### Finding a crystal with a target density of states near the Fermi level among crystals of space group P4/mmm

We search 10 crystals of space group P4/mmm for a density of states near the Fermi level of 1.1 states/eV per atom, allowing 0.1 states/eV per atom. The density of states near the Fermi level of each candidate is computed separately with PW91 in PySCF. Structures used here come from earlier relaxations with PBEsol.

The known mean atomic mass of all candidates is listed in the following table.

```
candidate	mean atomic mass (u)
TiNbCN	42
Sr2ZrNbO6	46
Fe2CoNi5	58
NiMo	77
FeNi	57
HfTiCN	63
TiTaCN	64
TiWCN	64
NbCrN2	43
AlGaRu2	75
```

The choice is guided by earlier results for crystals of space group P4/mmm: where the mean atomic mass is higher, the density of states near the Fermi level is mostly higher as well. Starting with TiWCN, we obtain 0.5 states/eV per atom. This is too low, so the next candidate has a higher mean atomic mass: NiMo, with 77 u. It gives 1.1 states/eV per atom. The result is close enough to 1.1 states/eV per atom, and this crystal completes the search.